Our task is to find, among 14 crystals that contain indium, a crystal with a minimum optical phonon frequency of 107.09 cm⁻¹, within 3.00 cm⁻¹. Each candidate is calculated in turn with PET-MAD-S 1.6, using UPET 0.3.1. Before starting, we list the bulk modulus of each candidate, which is known from earlier calculations.

```
candidate   structure  bulk modulus (GPa)
Al3GaIn2P6         Cm                75.2
YSc2InN4          R3m               176.2
RbSrInP2        P-4m2                20.3
In4Au3P7          R3m                78.0
GaIn5Sb6         P3m1                44.0
GaIn4As5          I-4                56.4
In3Ag3PbSb         Pm                54.8
YAl2InN4          I-4               157.3
InCuSeS           P-4                63.1
In2SbP         Pmn2_1                52.0
InCuSe2           R3m                55.0
InBAsN            R3m               118.2
Al4In2As5N       P3m1                72.2
GaInSb2          R-3m                53.4
```

Our choice is guided by earlier results for crystals that contain indium, in which a higher bulk modulus mostly went along with a higher minimum optical phonon frequency. We start with In3Ag3PbSb, whose minimum optical phonon frequency comes out as 28.12 cm⁻¹. As the last result is too low, we pick YAl2InN4, whose bulk modulus of 157.3 GPa is higher, and find 167.49 cm⁻¹. The straight line through the two most recent results reaches the target at a bulk modulus of about 112.9 GPa. Choosing the nearest remaining crystal, InBAsN with 118.2 GPa, we find 104.20 cm⁻¹. Since this is within the tolerance of the target, this crystal is the one we were looking for.